Search across 15 films with (100) faces that contain silicon. Target work function: 3.72 eV ± 0.04 eV. Each candidate is run with PBE in CP2K.

Mean nearest-neighbour distance of the candidates, from earlier calculations:

```
candidate        crystal structure                     film  mean nearest-neighbour distance (Å)
CoNiSi2(100)                  P2_1                   13.4 Å                                2.288
HfTi2Si3(100)                    –  11 Å, Hf at the surface                                2.680
HfTiSi2(100)                Pmn2_1                    7.4 Å                                2.499
TiTaSiGe(100)               Pmn2_1                    3.5 Å                                2.579
TiSi(100)                     Cmmm                    9.0 Å                                2.626
AlPd4Si3(100)                    –  11 Å, Al at the surface                                2.448
WSiGe(100)                    C2/m                   16.0 Å                                2.634
Zr2TiNiSi4(100)                  –   8 Å, Ni at the surface                                2.472
HfTiNi2Si4(100)                  –   8 Å, Hf at the surface                                2.413
ZrTiSi2(100)                     –   7 Å, Ti at the surface                                2.509
Ti2Si3Ge(100)                   C2                    4.2 Å                                2.462
ZrNiSi2(100)                Pmn2_1                    9.6 Å                                2.437
Ni4Si3Ge(100)                    –  10 Å, Ge at the surface                                2.309
Zr2TiWSi4(100)                   –    7 Å, W at the surface                                2.504
Ti2Al3WSi3(100)                  –   8 Å, Al at the surface                                2.624
```

The choice follows a trend seen before in films with (100) faces that contain silicon. A larger mean nearest-neighbour distance there mostly means a smaller work function.

The first crystal calculated is HfTiNi2Si4(100), with a work function of 4.21 eV.

Result too high. Next candidate ZrTiSi2(100), mean nearest-neighbour distance 2.509 Å, larger than before. Result 3.73 eV.

This crystal meets the target within tolerance. The search stops here.